## Setting the mean nearest-neighbour distance of SiPbC2 (R3m) by biaxial strain in the (0001) plane

The aim here is to find the biaxial strain in the (0001) plane at which SiPbC2 (R3m) has a mean nearest-neighbour distance of 1.970 Å, give or take 0.001 Å. Each run uses PBE in CP2K. For this, the options are -3, -2, -1 and 0 %, with nothing outside that list.

First up is 0 %, giving 1.979 Å.

So far the result is too high, and stretching a crystal usually moves its atoms apart. That points to -1 %, and the run there gives 1.970 Å.

That falls within tolerance, which finishes the search in two runs.